The task is to find the share of Se replaced by S at which Ga2CuPSe2 (I-4m2) has a transverse speed of sound of 2.69 km/s, within 0.02 km/s. The runs use PET-OMAD-S in UPET 0.3.1. Results can be obtained for 0, 25, 50, 75 and 100 %, and for no other settings.

The first run, at 0 %, gives 2.54 km/s. Result of the first run: too low, at an extreme setting. That leaves the settings on one side only. Next: 50 %, which gives 2.69 km/s. That result is close enough to the target of 2.69 km/s, and the search stops after two runs.